Search among crystals of space group Fm-3m for a set density

Search among 9 crystals of space group Fm-3m for a density of 5.087 g/cm³, tolerance 0.300 g/cm³. Method: PBE in VASP, one candidate per run.

For every candidate, the mean atomic mass is known in advance. It is given below.

| candidate | mean atomic mass (u) |
|---|---|
| MnSn3 | 103 |
| ZnSb2S6 | 56 |
| CoSi3 | 36 |
| K3Pb | 81 |
| Cu8H | 57 |
| Ni3Sn | 74 |
| Ta | 181 |
| Ti3C | 39 |
| Mg3B | 21 |

The choice follows a trend seen in earlier results. For crystals of space group Fm-3m, those with a higher mean atomic mass mostly have a higher density.

Start: Cu8H, with a density of 8.552 g/cm³.

Above target. Next candidate: CoSi3, whose mean atomic mass is lower at 36 u. Result: 4.639 g/cm³.

By a straight line through the last two results, the target lies near 38 u in mean atomic mass. Ti3C is closest at 39 u. It gives 5.075 g/cm³.

This is the crystal in question, and the search is done.